The aim is to find the strain along a shortest lattice vector under uniaxial stress at which MgSn2O3 (single layer) has a mean nearest-neighbour distance of 2.044 Å, to within 0.001 Å. Each run uses LDA in VASP 6.6.1. Runs can be performed at 0, +1, +2 and +4 % and at no other settings.

Starting at 0 %, the calculation returns 2.035 Å.

It is established that stretching a crystal usually moves its atoms apart. With the value so far too low, the search continues at +2 %. The result is 2.044 Å.

With the target at 2.044 Å, the result falls within the tolerance. The search therefore stops.